### Finding a crystal with a wanted density among crystals of space group P6_3/mmc

Goal of this workflow: among 11 crystals of space group P6_3/mmc, find one whose density is within 0.20 g/cm³ of 6.72 g/cm³. The candidates are calculated one at a time in MACE 0.3.16 at the MACE-MPA-0 level. The following table gives the mean atomic mass of each candidate, known before the search starts.

| candidate | mean atomic mass (u) |
|---|---|
| Lu2In3Co | 126 |
| BaSn3 | 123 |
| Al | 27 |
| MgCu2Sn | 68 |
| GaRu3 | 93 |
| InFeO3 | 44 |
| Sr3BAsO3 | 50 |
| YTiO3 | 37 |
| ZrAs | 83 |
| Ti3C2 | 34 |
| LaVGe3 | 82 |

In earlier results for crystals of space group P6_3/mmc, the density was mostly higher where the mean atomic mass was higher. We use that to pick the next candidate.

We start with GaRu3, which gives 10.98 g/cm³.

Above target. Going to a lower mean atomic mass, we calculate Ti3C2 (34 u) and get 4.42 g/cm³.

A linear estimate from the last two results points to a mean atomic mass of roughly 55 u. We take Sr3BAsO3, at 50 u the nearest one left, and obtain 4.17 g/cm³.

For Sr3BAsO3, the value went the wrong way despite the rule of thumb. The mean atomic mass does not tell the whole story. Since we fell short, the next choice is ZrAs, with a higher mean atomic mass of 83 u. Its result is 6.72 g/cm³.

The result lies within the tolerance, which makes this crystal the answer.